At what biaxial strain in the (001) plane does the density of FePdB2 (Amm2) come to 8.10 g/cm³, to within 0.01 g/cm³? I looked for it with PBE, run in GPAW. I can only run it at -1.2, 0, +1.2 and +2.4 %.

I started at +2.4 %. That gives 8.04 g/cm³. Right now the value is too low. Since stretching a crystal usually lowers its density, I moved to +1.2 %. The value there is 8.10 g/cm³. That is within the tolerance, so the search stops here.